You want to know which of 14 films that contain chlorine comes to an ionisation energy of 2.76 eV, give or take 0.20 eV. I work through them one at a time with r2SCAN in VASP. Before these calculations, PBEsol serves to relax the crystal structures.

From earlier calculations, the candidates have the following values of band gap.

| candidate | crystal structure | film | band gap (eV) |
|---|---|---|---|
| Cs2TiPCl(11-20) | P-6m2 | 4.3 Å | 1.025 |
| K2BrCl(11-20) | R-3m | 9.0 Å | 4.848 |
| RbKCl2(110) | – | 9 Å, Rb at the surface | 5.162 |
| CsKCl2(110) | – | 9 Å, Cs at the surface | 4.677 |
| Li4NCl(11-20) | R-3m | 3.6 Å | 1.113 |
| KClO3(010) | – | 8 Å, O at the surface | 5.577 |
| Si3Cl(111) | – | 9 Å, H-capped, Cl at the surface | 1.155 |
| BaSrCl4(101) | P4/mmm | 4.1 Å | 5.751 |
| Rb2CdCl4(100) | I4/mmm | 7.8 Å | 3.835 |
| Li4BrCl3(010) | C2/m | 5.5 Å | 5.099 |
| CsRbCl2(10-10) | P-3m1 | 16.0 Å | 5.256 |
| SiGe2Cl(001) | – | 10 Å, H-capped, Cl at the surface | 1.037 |
| Cs2SnBrCl5(100) | I4mm | 11.1 Å | 2.873 |
| NaLiCl2(110) | P4/mmm | 8.1 Å | 6.182 |

Among films that contain chlorine, a larger band gap mostly goes with a higher ionisation energy, according to earlier results. That guides which candidate I try. First comes KClO3(010). Its ionisation energy is 6.96 eV. Since the result lies above the target, I pick Cs2TiPCl(11-20), whose band gap is smaller at 1.025 eV. It gives 2.95 eV. This lies within the tolerance, so the search ends with this crystal after two runs.